# Search over pressure for a target density of ZrRu (CsCl type)

The task is to find the pressure at which ZrRu (CsCl type) has a density of 10.295 g/cm³, within 0.040 g/cm³. The calculations use PBEsol in Quantum ESPRESSO. The available settings are limited to 0, 5, 10 and 20 GPa.

The first run, at 0 GPa, gives 9.470 g/cm³. So far the value is too low. It is known that pressure raises the density. This points to 5 GPa as the next setting. The result is 9.699 g/cm³.

A straight line through the last two runs reaches the target near 18.0 GPa. The nearest available setting is 20 GPa, which gives 10.310 g/cm³. The result is close enough to the target. No further runs are needed.